This search looks for the thickness of a film with (010) faces at which the density of states near the Fermi level of Ta3CN2 (Amm2) comes to 1.05 states/eV per atom, within 0.03 states/eV per atom, using PBE in CP2K. We can run calculations only at 4.6, 9.2, 13.8 and 18.5 Å.

At 9.2 Å, the first calculation yields 0.47 states/eV per atom. The first result falls short of the target, but one point does not fix the direction. A run at 4.6 Å gives 1.04 states/eV per atom. With 1.04 states/eV per atom at 4.6 Å, the result falls within tolerance, and the search stops after two runs.